# The strain along [110] under uniaxial stress that gives NiAs2 (fluorite) a chosen mean nearest-neighbour distance

The aim is to find the strain along [110] under uniaxial stress at which the mean nearest-neighbour distance of NiAs2 (fluorite) reaches 2.495 Å, within 0.001 Å. Calculations with PBEsol in VASP answer this. Only the settings 0, +0.5, +1 and +1.5 % were available for the runs.

The starting point is 0 %. It gives 2.504 Å. Since the first setting lies at one end of the range, a result that is too high leaves only one side open. The search moves to +0.5 %. This run gives 2.499 Å. Fitting a straight line to the last two runs points to about +0.90 %. We take +1 % as the nearest option. The result is 2.495 Å. This value meets the target of 2.495 Å within the tolerance. The search is complete.